For GaAlP2 (R3m), the share of Ga replaced by In is adjusted until the band gap comes to 1.63 eV, within 0.01 eV. The band gap is calculated with rev-vdW-DF2 in CP2K. Geometries were taken from a PBEsol relaxation done beforehand. Runs are available only at 0, 33.3, 66.7 and 100 %.

The search starts at 100 %. The result is 1.38 eV. The starting setting was the most extreme one available. Its value fell short of the target. Settings on the far side do not exist, so the search moved the other way. With 33.3 %, the value is 1.55 eV. From a straight line through the last two runs, the target lies at about 2 %. At 0 %, the nearest setting, the result is 1.62 eV. This is within the tolerance of the target, so the search stops.